Which of the crystals that contain mercury has the density of states near the Fermi level we need

To find which of 9 crystals that contain mercury has a density of states near the Fermi level within 0.010 states/eV per atom of 0.478 states/eV per atom, I calculated the candidates in turn with BLYP, using VASP. The crystal structures I started from were relaxed with PBE.

Here are the candidates with their mean atomic mass, which I had beforehand:

```
candidate,structure,mean atomic mass (u)
MgTiHg6,P-6m2,159.46
MgZrHg6,P-6m2,164.88
MgVHg6,P-6m2,159.85
MgHfHg6,P-6m2,175.79
CuHg2Ir,P4/mmm,164.24
CuHg2Ru,P4/mmm,141.45
CoCuHg2,P4/mmm,130.91
MgTaHg6,P-6m2,176.10
NiCuHg2,P4/mmm,130.85
```

Among crystals that contain mercury, a higher mean atomic mass has mostly gone with a lower density of states near the Fermi level in earlier results. I let that steer which candidate to try.

First up was CuHg2Ru, at 0.758 states/eV per atom. Too high. Next I took MgZrHg6, whose mean atomic mass is higher (164.88 u), and got 0.521 states/eV per atom. The result exceeded the target, and a candidate with a higher mean atomic mass was chosen, MgHfHg6 at 175.79 u. This gave 0.500 states/eV per atom. That was too high. I tried MgTaHg6 next, with a mean atomic mass of 176.10 u, which is higher, and found 0.479 states/eV per atom. MgTaHg6 comes out at 0.479 states/eV per atom, so the search ended there, after four runs in all.